Using PBEsol in VASP, we calculate the ionisation energy of BaSrCl4 (P4/mmm) at several settings of the thickness of a film with (101) faces, looking for the one that gives 7.007 eV within 0.005 eV. Runs are available at 4.1, 8.2, 12.3 and 16.3 Å and at no other settings.

To begin, we try 16.3 Å. The result is 7.111 eV. The value from the first run, made at the end of the range, is too high. The remaining settings all lie on one side, so 12.3 Å comes next. It yields 7.107 eV. We are closer but not there yet. A run further on, at 8.2 Å, gives 7.058 eV. The last step went the right way but not far enough, so we go further, to 4.1 Å. This gives 7.010 eV. We are now close enough to the target of 7.007 eV, and the search is complete after four runs.

To close this part, the following table gathers all the runs in the order they were carried out.

\begin{tabular}{lr}
\hline
thickness (Å) & ionisation energy (eV) \\
\hline
16.3 & 7.111 \\
12.3 & 7.107 \\
8.2 & 7.058 \\
4.1 & 7.010 \\
\hline
\end{tabular}